The question is at which biaxial strain in the (0001) plane the density of SnPbTeSe (R3m) reaches 7.50 g/cm³, within 0.02 g/cm³. Calculations with PBEsol in VASP 6.6.1 answer it. Runs are available only at -3.6, -2.4, -1.2 and 0 %.

Starting at 0 %, the calculation gives 7.44 g/cm³. The last result was too low. The next setting was chosen on the side indicated by a known effect. That effect is that stretching a crystal usually lowers its density. With −2.4 %, the value is 7.62 g/cm³.

From a straight line through the last two runs, the target lies at about −0.8 %. At −1.2 %, the nearest setting, the result is 7.53 g/cm³. No setting meets the target of 7.50 g/cm³. The two neighbouring settings −1.2 % and 0 % give results on either side of it. Both miss the tolerance. The best available setting is −1.2 %, which gives 7.53 g/cm³. Linear interpolation puts the target near −0.8 %.